## Screening crystals that contain aluminium for a target shear modulus

Among 13 crystals that contain aluminium, we look for one whose shear modulus equals 79.7 GPa, within 5.0 GPa, calculating one candidate after another with PBEsol in the unnamed plane-wave code. For each candidate, earlier calculations supply the volume per atom, shown in the table that follows.

| candidate | structure | volume per atom (Å³) |
|---|---|---|
| AlW3 | Pm-3n | 15.2 |
| AlGa2AsN2 | Imm2 | 14.2 |
| AlGa5SbP5 | P3m1 | 21.4 |
| Y2AlN3 | P6_3mc | 15.3 |
| Y2Al3SiSn | Cm | 20.4 |
| Hf2Al3Rh | R-3m | 16.4 |
| Al2Ga4SbAs5 | Pm | 23.7 |
| V2AlN | P6_3/mmc | 11.4 |
| ZrHfAlN3 | I4mm | 10.7 |
| GaAl3As4 | P3m1 | 22.8 |
| AlRh2Mo | P4/mmm | 13.7 |
| Zn2AlCuTe4 | I-42m | 27.4 |
| AlGa2InSb2AsP | Cm | 26.2 |

Among crystals that contain aluminium, a larger volume per atom mostly goes with a lower shear modulus, according to earlier results. The search uses this to choose among the candidates.

We start with AlGa5SbP5, which gives 39.4 GPa. This is too low, so the next candidate has a smaller volume per atom: Hf2Al3Rh, at 16.4 Å³. It gives 90.7 GPa. Since the value is too high, the next choice is Y2Al3SiSn, with a larger volume per atom of 20.4 Å³. The calculation returns 55.0 GPa. The search closes without a result after three runs. To reach 79.7 GPa, the crystal needs volume per atom between 16.4 Å³ and 20.4 Å³, according to the results so far and the search rule. The untried candidates all fall outside that range. Of the computed crystals, Hf2Al3Rh gives the closest value, 90.7 GPa.